To find the pressure at which TiWO4 (Cmmm) has a density of 7.702 g/cm³ (within 0.010 g/cm³), I did a series of optB88-vdW runs with CP2K. The set-up only allows runs at 0, 2, 4, 6 and 8 GPa, so I can't check any intermediate values.

At 4 GPa, the starting point, the result was 7.587 g/cm³.

So far the value had come out too low. As pressure raises the density, the sensible next step was 8 GPa, and that run gave 7.700 g/cm³.

That falls within the tolerance, so no further runs were needed.